Finding the strain along [0001] under uniaxial stress that gives ZrMoN2 (P-6m2) the wanted volume per atom

This page tracks a search: what strain along [0001] under uniaxial stress brings the volume per atom of ZrMoN2 (P-6m2) to 10.80 Å³, to within 0.01 Å³? The calculations use PBEsol in VASP. Only -1.2, 0, +1.2 and +2.4 % are available as settings for the runs.

The first run, at 0 %, gives 10.72 Å³.

With the value too low, we turn to +2.4 %, because stretching a crystal usually gives it more volume. This run gives 10.81 Å³.

That is within the tolerance, so no further runs are needed.